Our task is to find the biaxial strain in the (001) plane at which Si5Ge4C (Imm2) has a volume per atom of 19.475 Å³, within 0.010 Å³. Calculations with MACE-MPA-0, run in MACE, will answer it. The choice is restricted to 0, +0.5, +1 and +1.5 %, since these are the only settings at which a run can be made.

At +0.5 %, the starting point, the result is 19.298 Å³. So far the value is too low. Physics gives a clear hint here: stretching a crystal usually gives it more volume. Following that hint, we move to +1 % and obtain 19.384 Å³. A straight line through the last two runs reaches the target at about +1.53 %. The nearest setting available is +1.5 %, which gives 19.469 Å³. The search is finished, since this value is close enough to 19.475 Å³. It took three runs.

To keep track of the procedure, the table below shows every run in turn, from the first to the last.

```
strain (%)	volume per atom (Å³)
0.5	19.298
1	19.384
1.5	19.469
```